## Selection of a crystal with a specified Debye temperature from crystals that contain oxygen

The aim was to identify, among 10 crystals that contain oxygen, a crystal whose Debye temperature equals 188.11 K to within 20.00 K. Calculations at the PET-OMAD-S level were run with UPET 0.3.1 for one candidate at a time.

The candidates are listed below together with their volume per atom, taken from earlier calculations.

| candidate | structure | volume per atom (Å³) |
|---|---|---|
| RbTcO4 | I4_1/a | 18.580 |
| BaMo2PbO8 | I-4 | 15.579 |
| MgCO3 | R-3c | 9.307 |
| Sr2CuO3 | Immm | 14.182 |
| Zr2SiGeO8 | I-4 | 10.088 |
| WPbO4 | I4_1/a | 14.847 |
| Ti4Fe2O | C2/m | 12.703 |
| Sr3SnO | Pm-3m | 26.386 |
| SrCuO2 | P4/mmm | 12.931 |
| SrAgO2 | P4/mmm | 14.504 |

The selection is guided by earlier results for crystals that contain oxygen, in which a larger volume per atom mostly went with a lower Debye temperature. The search was started with SrAgO2. Its Debye temperature was found to be 366.74 K. A result above the target was obtained, so RbTcO4 was selected, having a larger volume per atom of 18.580 Å³. The calculation gave 189.43 K. This crystal meets the tolerance and is recorded as the result of the search, which required two runs.